Finding the strain along [001] under uniaxial stress that gives WMo7 (Im-3m) a chosen volume per atom

At what strain along [001] under uniaxial stress does the volume per atom of WMo7 (Im-3m) reach 15.51 Å³, to within 0.01 Å³? We answer this with MACE-MPA-0 calculations in MACE. Since calculations could be done at -3, -2, -1 and 0 % only, the question must be answered among these values.

The search opens with a run at -2 %, which gives 15.58 Å³. With the value too high, the relevant fact is that stretching a crystal usually gives it more volume. Accordingly the next run uses -3 %, giving 15.51 Å³. That is close enough to 15.51 Å³, and the search stops after two runs.